**Finding the biaxial strain in the (001) plane that gives Zn2SiGeN4 (Pc) a chosen density**

At what biaxial strain in the (001) plane does the density of Zn2SiGeN4 (Pc) come to 5.261 g/cm³, give or take 0.007 g/cm³? This search answers the question with SevenNet-0 calculations run in SevenNet. Runs are available at 0, +0.75, +1.5 and +2.25 % and at no other settings.

Starting at 0 %, we get a result of 5.356 g/cm³. The value obtained so far is too high. Since stretching a crystal usually lowers its density, the next run uses +0.75 %, which gives 5.308 g/cm³. Fitting a straight line through the last two runs, we expect the target near +1.48 %. The closest setting available is +1.5 %, and there the result is 5.259 g/cm³. That is within the tolerance, and the search stops here, after three runs in total.